# Search for a minimum direct gap target among crystals that contain nitrogen

This section searches 9 crystals that contain nitrogen for a minimum direct gap of 7.0 eV within 0.1 eV, calculating one candidate after another with G0W0@PBE in VASP 6.6.1. The geometries were taken from a prior relaxation with PBE.

For every candidate the mean atomic mass is available in advance:

| candidate | structure | mean atomic mass (u) |
|---|---|---|
| Al2GaBN4 | Pm | 23.82 |
| Sc2GaInN4 | P3m1 | 41.31 |
| WN2 | Fd-3m | 70.62 |
| YAl2InN4 | Pm | 39.21 |
| HfInN2F | P-6m2 | 68.06 |
| GaAlN2 | R3m | 31.18 |
| Mg4TiN4 | P-43m | 22.35 |
| InBN2 | P3m1 | 38.41 |
| Si2N2O | Cmc2_1 | 20.04 |

Earlier results for crystals that contain nitrogen show that those with a higher mean atomic mass mostly have a smaller minimum direct gap. This guides the choice of the next candidate.

Calculation begins with InBN2, which gives 1.5 eV. Too low. Next: Si2N2O, with a lower mean atomic mass (20.04 u). Result: 7.0 eV. The tolerance is met, and this crystal is the one looked for. The search took two runs.